The aim is to find, among 11 crystals of space group I4mm, one with a mean nearest-neighbour distance of 2.0476 Å, within 0.0300 Å. We calculate the mean nearest-neighbour distance for one candidate at a time with PBEsol in VASP 6.6.1. We already have the mean atomic mass for all candidates, as shown here:

```
candidate    mean atomic mass (u)
BaFe2SbP                       80
VW2Si3Ge3                      80
SrNdCrO4                       50
NbW2Si5Ge                      75
YAlInSb3                       99
BaHfNiO4                       63
Hf2Ti2MoN5                     62
LaMgAlO4                       36
Fe2Co2Ni3Pt                    75
Cs2MnH5F                       38
CoNi2Mo2                       74
```

The choice is guided by earlier results for crystals of space group I4mm, where the mean nearest-neighbour distance is mostly larger when the mean atomic mass is higher.

A first calculation for Fe2Co2Ni3Pt gives a mean nearest-neighbour distance of 2.4849 Å.

That is too high, so next comes a crystal with a lower mean atomic mass: SrNdCrO4, at 50 u. It gives 2.0640 Å.

SrNdCrO4 meets the target with 2.0640 Å, after two runs.